# Finding the biaxial strain in the (001) plane that gives CoNiSi4 (P4/mmm) the wanted strain normal to the plane

Question: at which biaxial strain in the (001) plane does CoNiSi4 (P4/mmm) reach a strain normal to the plane of 1.82 %, to within 0.20 %? The answer comes from PET-MAD-S 1.6 calculations run in UPET 0.3.1. Runs exist for -2, -1, +1 and +2 % and for no other settings.

We start at +2 %, which gives -1.84 %. So far the result is too low. We know that a crystal that is stretched in a plane usually gets thinner across it, so the search moves to +1 %. That run gives -0.96 %.

Drawing a straight line through the last two results puts the target near -2.2 %. The nearest setting we can use is -2 %, with a result of 1.81 %. That counts as a match for the target, and the search ends here after three runs.